Solution: choosing the pressure that gives ZnSiN2 (R3m) its wanted lattice parameter c

Problem: at which pressure does the lattice parameter c of ZnSiN2 (R3m) reach 15.2504 Å, within 0.0100 Å? Calculations with PBEsol+D3 in SIESTA answer this. The setting must be one of 0, 3, 6 and 9 GPa, as no other runs are possible.

Run one is made at 6 GPa and gives 15.2999 Å. The value so far is too high. Since pressure usually shortens the lattice parameters, the next setting is 9 GPa, which gives 15.2475 Å. The search therefore ends here, after two runs, with a result close enough to 15.2504 Å.